Using MACE-MPA-0 in MACE 0.3.16, the mean nearest-neighbour distance of ScN (rock salt) is calculated at several values of the share of Sc replaced by Al until it comes to 2.159 Å, within 0.010 Å. Only the following settings can be run: 0, 25, 50, 75 and 100 %.

The first run, at 0 %, gives 2.258 Å. First run: extreme setting, value too high. Only the settings on one side remain, so 50 % comes next. Result: 2.166 Å. This is within the tolerance, so the search stops here.